I am looking for a crystal among 11 crystals that contain bromine whose static permittivity is 6.00, within 0.20. Each candidate is calculated in turn with PBE+D3(BJ) in Quantum ESPRESSO. For each candidate, the table below lists the band gap from earlier calculations.

```
candidate          band gap (eV)
CaBr2 (CdI2 type)          4.403
Ca2H2BrCl (P4mm)           3.983
Au2BrCl (I-4m2)            1.591
CdSnBr6 (R3)               1.748
LiCuBr2 (P-4m2)            1.809
BeBr2 (Ibam)               5.336
CaBr2 (Pnnm)               4.541
BiBrO (P4/nmm)             2.173
Be4I5Br3 (P1)              4.225
CsBr (rock salt)           4.399
Mg2BrCl3 (P3m1)            4.613
```

For crystals that contain bromine, those whose band gap is larger have mostly had a static permittivity that is lower, according to earlier results. That guides which candidate comes next.

CdSnBr6 is calculated first and gives 7.69. Since the value is too high, a larger band gap is needed. LiCuBr2 has 1.809 eV and gives 5.84. That matches the target of 6.00, and the search stops after two runs.